Among 14 crystals of space group P-6m2 that contain platinum, we seek one whose elastic constant C33 equals 166 GPa within 10 GPa, evaluating the candidates one after another with PET-OMat-S in UPET 0.3.1. Values of the formation energy from earlier calculations are available for all candidates and appear in the table that follows.

```
candidate   formation energy (eV/atom)
Ag4PtIr3                          0.27
Al6NiPt                          −0.41
CoCu6Pt                           0.04
Ga6CuPt                          −0.12
Mn6PtIr                          −0.20
NiCu6Pt                          −0.04
FePt9                            −0.02
CoCuPt2                          −0.09
Sr2AgPtAs2                       −0.88
Al6CuPt                          −0.25
Ni2CuPt                           0.05
NiPtRu2                           0.15
Pt4SiGe                          −0.35
Pt9Re                             0.00
```

Earlier results for crystals of space group P-6m2 that contain platinum show that those with a higher formation energy mostly have a higher elastic constant C33, and this guided the choice of candidates.

Starting with NiCu6Pt, the calculated elastic constant C33 is 272 GPa.

This is too high, so a crystal with a lower formation energy comes next: Pt4SiGe, whose formation energy is −0.35 eV/atom. It gives 164 GPa.

This is the crystal that was sought, and the search ends here.